Pressure and the volume per atom of CrSi2 (P6_422)

The aim is to find the pressure at which CrSi2 (P6_422) has a volume per atom of 11.229 Å³ within 0.010 Å³, using PET-OMat-S+D3(BJ) calculations in UPET 0.3.1. Runs are available only at 0, 1.5, 3 and 4.5 GPa.

At 0 GPa, the starting point, the result is 11.455 Å³. The last result is too high. Given that pressure lowers the volume per atom, the search continues with 1.5 GPa. The result there is 11.375 Å³. A linear estimate from the last two runs puts the target near 4.2 GPa. The closest setting available is 4.5 GPa, and it yields 11.225 Å³. The search is complete after three runs, since this value is within the tolerance.